Screening of crystals that contain oxygen for a chosen density of states near the Fermi level

Calculations with MS2 (GPAW) were run on one candidate after the other to find which of 8 crystals that contain oxygen has a density of states near the Fermi level of 0.459 states/eV per atom, with a tolerance of 0.040 states/eV per atom. For each candidate, the known mean atomic mass is given in the following table.

```
candidate         structure  mean atomic mass (u)
LaO               rock salt                    77
CdO               rock salt                    64
BaFe2PbO6            P4/mmm                    55
LiO             zinc blende                    11
ZrO               rock salt                    54
LiO               rock salt                    11
SrPbO3     cubic perovskite                    69
LiO                P6_3/mmc                    11
```

Earlier results for crystals that contain oxygen show that those with a higher mean atomic mass mostly have a lower density of states near the Fermi level. This trend guided the choice of candidates.

1. For SrPbO3, the first candidate, the result is 0.111 states/eV per atom.
2. Since the value falls short, a candidate with a lower mean atomic mass comes next. That is ZrO (54 u), which gives 0.486 states/eV per atom.

The search thus ends with this crystal, which meets the target within the tolerance.